Among 10 crystals of space group C2/m, one with a formation energy of -1.641 eV/atom, within 0.060 eV/atom, is sought. The formation energy is calculated for one candidate at a time at the PBEsol level with VASP.

For each candidate, the mean nearest-neighbour distance obtained in earlier calculations is summarised in the table below.

| candidate | mean nearest-neighbour distance (Å) |
|---|---|
| Zn4Fe3 | 2.55 |
| Cs2CuAgO2 | 2.24 |
| CrAgS2 | 2.34 |
| ZrHfW2C4 | 2.21 |
| TiMoN2O2 | 1.85 |
| Ta6CN2 | 2.16 |
| GaIn2Cu3O6 | 1.90 |
| Li2AlCoO4 | 1.94 |
| Hg2Pb3Te5 | 3.09 |
| AlGaHgSe2 | 2.69 |

Earlier results for crystals of space group C2/m show that a larger mean nearest-neighbour distance mostly goes with a higher formation energy, and this trend is used to guide the choice of candidates.

Calculation of the first candidate, Cs2CuAgO2, gives -0.896 eV/atom.

Since this result is too high, a crystal with a smaller mean nearest-neighbour distance is selected next: TiMoN2O2, with 1.85 Å, which gives -1.625 eV/atom.

This crystal is therefore the one sought, and the search was ended after two runs.